We search 12 crystals that contain cadmium for a volume per atom of 19.202 Å³ within 0.700 Å³, computing one candidate at a time with PBEsol in VASP 6.6.1.

The mean atomic mass is known for all candidates and appears in the following table.

\begin{tabular}{lrr}
\hline
candidate & structure & mean atomic mass (u) \\
\hline
Zn5CdTeSeS4 & Cm & 64.5 \\
Cd3SO2 & P-3m1 & 66.9 \\
LiCd2Ge & F-43m & 76.1 \\
Cd5TeSeS3 & R3m & 86.5 \\
CaCdB4H16 & Cmm2 & 9.6 \\
Cd5Se3S2 & C2/m & 86.3 \\
Zn2CdHgS4 & P3m1 & 71.5 \\
Cs2CdPbCl6 & Fm-3m & 79.8 \\
CsCd4AsN2 & P4/mmm & 85.7 \\
MgZnCd2Te4 & Amm2 & 103.1 \\
Cd2Sn2TeS3 & P3m1 & 85.8 \\
Cd3BN3 & P4/mmm & 55.7 \\
\hline
\end{tabular}

Among crystals that contain cadmium, those with a higher mean atomic mass mostly have a larger volume per atom in earlier results, and this guides our choice.

1. The first candidate is Cd3SO2, and its volume per atom comes out as 15.113 Å³.
2. Since the value falls short of the target, LiCd2Ge comes next, with a higher mean atomic mass of 76.1 u. It gives 19.033 Å³.

The value is close enough to 19.202 Å³, so this crystal is the answer.